**GaIn2Se3 (single layer): electron affinity against strain along a shortest lattice vector under uniaxial stress**

The strain along a shortest lattice vector under uniaxial stress giving GaIn2Se3 (single layer) an electron affinity of 3.91 eV (within 0.01 eV) is sought. Each run uses HSE06@PBE in GPAW. Structures relaxed beforehand with PBEsol. Runs are available only at -1, -0.5, 0, +0.5 and +1 %.

The first calculation, at 0 %, gives 3.85 eV.

To see which way to go from a value that is too low, run at +1 %. It gives 3.91 eV.

The result is close enough to 3.91 eV. Search ends.